### Finding the share of O replaced by N at which Sc2SiGeO7 (Cm) reaches a target lattice parameter b

Which share of O replaced by N gives Sc2SiGeO7 (Cm) a lattice parameter b of 8.6927 Å? We accept results within 0.0040 Å. The calculations use VASP 6.6.1 with r2SCAN. The choice is limited to 0, 4.76, 7.14 and 14.29 %. A run at a setting in between is not possible.

At 4.76 %, the first run gives 8.6414 Å.

Too low. With only one point, the direction is unclear. A run at 0 % gives 8.6237 Å.

A linear estimate puts the target at about 18.6 %. We choose the nearest setting, 14.29 %. The run gives 8.6941 Å.

That is within the tolerance, so the search stops here.